Which of 10 tungsten vacancies has a defect formation energy of 2.8 eV, within 0.1 eV? We calculate the defect formation energy one candidate at a time with rev-vdW-DF2 in VASP.

The following table collects the outward shift of the neighbours of the candidates from earlier calculations.

| candidate | crystal structure | defect | mean outward shift of neighbours (Å) |
|---|---|---|---|
| W2TeS3 | P3m1 | W vacancy (next to 6 S), cell of 23 atoms | 0.04 |
| WSeS | P-6m2 | W vacancy (next to 6 S), cell of 23 atoms | 0.03 |
| NbWTe3S | P3m1 | W vacancy, cell of 23 atoms | 0.01 |
| W2TeSe3 | P3m1 | W vacancy (site 3 of 4), cell of 35 atoms | -0.05 |
| NbW3Se8 | Pmm2 | W vacancy (site 3 of 3), cell of 23 atoms | 0.04 |
| NbW2MoSe8 | Pmm2 | W vacancy (site 2 of 2), cell of 23 atoms | -0.02 |
| W2Mo2Te7Se | P3m1 | W vacancy (next to 3 Se and 3 Te), cell of 35 atoms | 0.00 |
| W3MoTe8 | P-6m2 | W vacancy (site 2 of 2), cell of 35 atoms | -0.07 |
| W2Se3S | P-3m1 | W vacancy (next to 6 Se), cell of 35 atoms | -0.04 |
| NbW2MoS8 | Pmm2 | W vacancy (site 1 of 2), cell of 23 atoms | 0.03 |

Earlier results for tungsten vacancies show that those with a larger outward shift of the neighbours mostly have a higher defect formation energy, and this guides the choice.

1. We start with the W vacancy in W2Mo2Te7Se, which gives 3.0 eV.
2. The last value lies above the target, so the next candidate needs a smaller outward shift of the neighbours. We choose the W vacancy in NbW2MoSe8 (-0.02 Å), which gives 4.6 eV.
3. The W vacancy in NbW2MoSe8 does not follow the rule of thumb: its result moves away from the target. Other factors besides outward shift of the neighbours play a part, and we keep searching. We are above the target and move to a smaller outward shift of the neighbours: the W vacancy in W2TeSe3, at -0.05 Å, yields 3.2 eV.
4. By linear estimate from the last two results, the target lies near an outward shift of the neighbours of -0.06 Å. The closest remaining candidate, the W vacancy in W3MoTe8 at -0.07 Å, gives 2.8 eV.

The result identifies this crystal as the one sought, which completes the search.